Among 13 crystals of space group P6_3/mmc, one is sought whose Young's modulus equals 294 GPa to within 10 GPa. Candidates are calculated one by one with PET-OMat-S in UPET 0.3.1.

The table lists the mean nearest-neighbour distance of each candidate, taken from earlier calculations.

| candidate | mean nearest-neighbour distance (Å) |
|---|---|
| AlN | 1.9130 |
| Zr2RuC | 2.4373 |
| GaInSe3 | 2.6335 |
| ZrWN2 | 2.2366 |
| Ti2AlN | 2.2729 |
| MgF2 | 1.9433 |
| GdHgPb | 3.1520 |
| AlMo3C2 | 2.2310 |
| Na3P | 2.8896 |
| SrRhAs | 2.7383 |
| Zr2AlN | 2.4518 |
| Nb2CrCo3 | 2.5120 |
| Pt5B4 | 2.1677 |

For crystals of space group P6_3/mmc, earlier results indicate that the Young's modulus is mostly lower where the mean nearest-neighbour distance is larger. This serves as a guide.

1. The search starts with Ti2AlN, which gives 259 GPa.
2. The result falls short of the target. The next candidate should have a smaller mean nearest-neighbour distance, and Pt5B4, at 2.1677 Å, is chosen. It yields 105 GPa.
3. The result for Pt5B4 moved away from the target, against the rule of thumb. The mean nearest-neighbour distance is evidently not all that counts. The search continues. To raise the value, a candidate with a smaller mean nearest-neighbour distance is taken: AlN, at 1.9130 Å. The result is 298 GPa.

This is the crystal sought. The search ends after three runs.